### Sc5AlN6 (C2/m): the biaxial strain in the (001) plane that gives a wanted mean nearest-neighbour distance

Question: which biaxial strain in the (001) plane gives Sc5AlN6 (C2/m) a mean nearest-neighbour distance of 2.2332 Å, to within 0.0020 Å? Runs with UPET at the PET-OMat-S level settle it. We can run at 0, +1, +2 and +3 % and at no other setting.

The run at 0 % comes first and gives 2.1924 Å. So far the result is too low, and stretching a crystal usually moves its atoms apart. The search therefore moves to +2 %, with 2.2207 Å.

A linear estimate from the last two runs puts the target at about +2.9 %, so we run the closest setting, +3 %, and get 2.2321 Å. That matches 2.2332 Å within tolerance, so the search stops here, after three runs.